The goal is an in-plane stress of 5.5 GPa for HfTiO4 (I-4m2), with a tolerance of 0.7 GPa. We vary the biaxial strain in the (001) plane and calculate each case with PBEsol in VASP. The available settings are limited to -2.4, -1.2, +1.2 and +2.4 %. Other settings cannot be computed.

At +1.2 %, the starting point, the value comes out as 3.4 GPa. Here the result is too low. Since more stretching needs more tensile stress, we can tell where to look rather than guess. The next run uses +2.4 %, and it yields 6.9 GPa. No available setting meets the target. Between the neighbours +1.2 % and +2.4 % the result crosses 5.5 GPa, but both miss it by more than the tolerance. The nearer one is +2.4 %, which gives 6.9 GPa. Drawing a straight line between them, we would expect the target at about +1.9 %.